Using VASP with PBE, runs at several settings were made to find the biaxial strain in its plane at which the electron affinity of SnSe (single layer) is 3.466 eV, within 0.010 eV. Only the settings 0, +1.2, +2.4 and +4.8 % were available for the runs.

The search begins at +2.4 %, where the result is 3.522 eV.
Because the value is too high and the direction is not yet known, the next run was made at +1.2 %, and it gives 3.462 eV.
That is within the tolerance, so this run concluded the search.
If one interpolates between the runs, the value of exactly 3.466 eV would lie at about +1.28 %.